Here the task is to find which pressure gives W (bcc) a density of 19.21 g/cm³, within 0.06 g/cm³, and PBE calculations in ABINIT 10.8.3 do the work. What we have to work with is a fixed set of settings, namely 0, 5, 10 and 20 GPa.

We start at 0 GPa, which gives 18.88 g/cm³.

The value so far is too low, and since pressure raises the density, the next setting to try is 5 GPa, which gives 19.19 g/cm³.

That is within the tolerance of the target, so the search stops here.